Calculations with SevenNet-0 in SevenNet are used to determine the strain along [001] under uniaxial stress at which the volume per atom of TaNb3O8 (Cmmm) comes to 12.198 Å³, within a tolerance of 0.004 Å³. Runs can be made at -1, -0.5, 0, +0.5 and +1 %, but not at values in between or beyond these.

A first calculation at 0 % returns 12.222 Å³. The result up to this point is too high. It is known that stretching a crystal usually gives it more volume, so the setting has to be shifted accordingly, and with -0.5 % the calculation gives 12.199 Å³. Since this is within the tolerance, no further runs are needed, and the search ends after two runs.